### Finding the biaxial strain in the (0001) plane at which AlGa3AsP3 (R3m) reaches a target density

The aim of this numerical experiment is to find the biaxial strain in the (0001) plane at which the density of AlGa3AsP3 (R3m) reaches 3.99 g/cm³, within 0.01 g/cm³, using PET-OMAD-S+D3(BJ) calculations in UPET 0.3.1. Within the present set of calculations, the setting can take only the values 0, +1, +2 and +3 %, and values in between are not accessible.

Starting at 0 %, we obtain 4.15 g/cm³. As the current result is too high and stretching a crystal usually lowers its density, the search continues on the side this indicates, with +2 %. That run gives 4.03 g/cm³.

A straight line through the last two runs reaches the target at about +2.7 %. The nearest available setting is +3 %, and there the calculation gives 3.97 g/cm³. No setting reaches the target of 3.99 g/cm³ within the tolerance. The results for the neighbouring settings +2 % and +3 % lie on either side of it, and +3 %, with 3.97 g/cm³, is the closer one. A straight line through both results crosses the target at approximately +2.7 %.